The aim is to find, among 13 films that contain aluminium, a crystal whose minimum direct gap is 1.833 eV, to within 0.070 eV. Candidates are calculated one after the other using r2SCAN in VASP. The table below lists the mean nearest-neighbour distance of each candidate, taken from earlier calculations.

| candidate | crystal structure | film | mean nearest-neighbour distance (Å) |
|---|---|---|---|
| AlIn2SbAs2(11-20) | P3m1 | 8.6 Å | 2.5835 |
| AlInO3(10-10) | P6_3/mmc | 11.4 Å | 1.9089 |
| Al2InSb3(100) | I-4m2 | 6.7 Å | 2.7079 |
| AlAs(001) | Pa-3 | 10.4 Å | 2.3986 |
| Al2AsP(110) | Pmn2_1 | 13.6 Å | 2.3588 |
| Al3SbPN(010) | Cm | 7.3 Å | 2.0676 |
| AlGa2As3(010) | Cmc2_1 | 3.5 Å | 2.3950 |
| Al2InSb2As(010) | Cm | 6.6 Å | 2.5564 |
| Sc2AlN3(001) | C2/m | 11.8 Å | 2.0733 |
| AlN(110) | zinc blende | 7.8 Å | 1.8360 |
| Ga3AlAs4(11-20) | P3m1 | 6.0 Å | 2.4306 |
| Al2InN3(110) | Cmc2_1 | 9.8 Å | 1.8935 |
| AlGaS3(010) | Cc | 6.4 Å | 2.2328 |

Earlier results for films that contain aluminium show that those with a larger mean nearest-neighbour distance mostly have a smaller minimum direct gap, which helps guide the choice.

1. The search starts with Al2InSb3(100), which gives 0.787 eV.
2. To bring the value up, a crystal with a smaller mean nearest-neighbour distance is needed. Al2AsP(110), with a mean nearest-neighbour distance of 2.3588 Å, gives 2.082 eV.
3. A straight line through the last two results puts the target at a mean nearest-neighbour distance of about 2.4259 Å. Of the candidates left, Ga3AlAs4(11-20) comes nearest, at 2.4306 Å, and gives 1.202 eV.
4. From a straight line through the last two points, the target corresponds to a mean nearest-neighbour distance of roughly 2.3791 Å. Among the remaining crystals, AlGa2As3(010) with 2.3950 Å comes closest. It gives 2.549 eV.
5. Since the result is above the target, a crystal with a larger mean nearest-neighbour distance comes next. AlAs(001), at 2.3986 Å, gives 1.865 eV.

This is the crystal that was being looked for, so the search ends here.